To find the strain along [0001] under uniaxial stress for which the transverse strain of SrGaCu2 (R-3m) is 0.03 % (within 0.01 %), I ran a series of r2SCAN calculations in VASP. Only -1, -0.5, +0.5 and +1 % can be used as settings.

A first run at +1 % results in -0.07 %. At this point the result was too low. It is known that a crystal that is stretched in one direction usually shrinks across it, so the next run used -0.5 % and gave 0.03 %. This is within the tolerance of the target, so I stopped the search here.